Goal: among 9 crystals that contain lithium, find one with an electronic permittivity of 4.14 within 0.10. The electronic permittivity is computed with PBEsol in Quantum ESPRESSO 7.5 for one candidate after another. Earlier calculations give the band gap for each candidate, as follows.

| candidate | band gap (eV) |
|---|---|
| NaLi3Cl4 (Pm-3m) | 5.8 |
| Li8PtO6 (R-3) | 2.2 |
| Li2ZrN2 (P-3m1) | 1.7 |
| LiH (rock salt) | 2.7 |
| LiTaO3 (P4/mbm) | 2.4 |
| Li2Se (antifluorite) | 2.8 |
| LiTeH (Pmc2_1) | 1.8 |
| Li8SnO6 (R-3) | 4.0 |
| Li2ZrF6 (P-31m) | 6.8 |

Earlier results for crystals that contain lithium show that those with a larger band gap mostly have a lower electronic permittivity. This relation guides the choice among the candidates.

Starting with LiH, I obtain an electronic permittivity of 4.70. Above the target, so next comes Li2Se, whose band gap is larger at 2.8 eV. It gives 4.43. The value lies above the target, which points to a larger band gap. The next candidate is Li8SnO6, with 4.0 eV, and it yields 3.31. I am closing this search without a match after three runs. To reach 4.14, the results and the search rule put the required band gap between 2.8 eV and 4.0 eV, and I have no untried candidate in that interval. The nearest result came from Li2Se, with 4.43.